The aim here is to find the biaxial strain in the (111) plane at which ScN (rock salt) has a density of 4.12 g/cm³ to within 0.01 g/cm³. We address this with PBE in VASP. Runs are available at 0, +1, +2 and +3 % and at no other settings.

At +1 %, the starting point, the result is 4.18 g/cm³. The value so far is too high. Since stretching a crystal usually lowers its density, the next run moved to +3 %, which gave 4.05 g/cm³. Following a straight line through the two most recent runs, we expect the target around +1.9 %. At +2 %, the nearest available setting, we obtain 4.12 g/cm³. This meets the target of 4.12 g/cm³ within the tolerance, which concludes the search.